Screening crystals of three elements by longitudinal speed of sound

Here we go through 16 crystals of three elements, calculating the longitudinal speed of sound of one at a time with PET-OMat-S in UPET, until one reaches 3.354 km/s within 0.100 km/s.

Earlier calculations give the mean nearest-neighbour distance for every candidate, as listed here.

| candidate | mean nearest-neighbour distance (Å) |
|---|---|
| Co6PdRu (Pmm2) | 2.48 |
| Cu2AgPt (Pmm2) | 2.66 |
| CuAg2Sn (Pmm2) | 2.87 |
| InBSb2 (R3m) | 2.45 |
| BaGa2Te4 (Cccm) | 2.80 |
| Fe3NiPt2 (C2/m) | 2.62 |
| CoPtTe2 (P-3m1) | 2.68 |
| Co6AgIr (P-6m2) | 2.51 |
| Cu2NCl (C2) | 2.05 |
| NiCu2Ag (P-3m1) | 2.54 |
| MgZn3Te4 (P-43m) | 2.70 |
| MgCuSe2 (R3m) | 2.46 |
| Ta3WO8 (Pmmm) | 2.02 |
| Sc3InC (Pm-3m) | 2.47 |
| Co6NiIr (P-6m2) | 2.49 |
| Ga3InP4 (P-43m) | 2.42 |

For crystals of three elements, earlier results suggest that as the mean nearest-neighbour distance rises, the longitudinal speed of sound tends to fall. That helps in choosing which candidate to try.

We start with Sc3InC, which gives 6.636 km/s. This is too high, so we go to a crystal with a larger mean nearest-neighbour distance: CuAg2Sn, whose mean nearest-neighbour distance is 2.87 Å. It gives 3.398 km/s. The search ends here, since this crystal is the one sought.